Determination of the pressure at which AlCl3 (C2/m) attains a given volume per atom

For AlCl3 (C2/m), the volume per atom depends on the pressure. The aim is to find the setting that gives 21.3 Å³ within a tolerance of 0.1 Å³, and PBE+D3(BJ) calculations in VASP 6.6.1 are used for this. Calculations can be carried out at the following settings only: 0, 1, 2 and 4 GPa.

A first run is made at 0 GPa, and a value of 22.4 Å³ is obtained.

It is known that pressure lowers the volume per atom. With the current value too high, the setting is therefore moved to 1 GPa, and 21.3 Å³ is obtained. The target of 21.3 Å³ is thus met at 1 GPa, where 21.3 Å³ is obtained. In all, two runs were needed.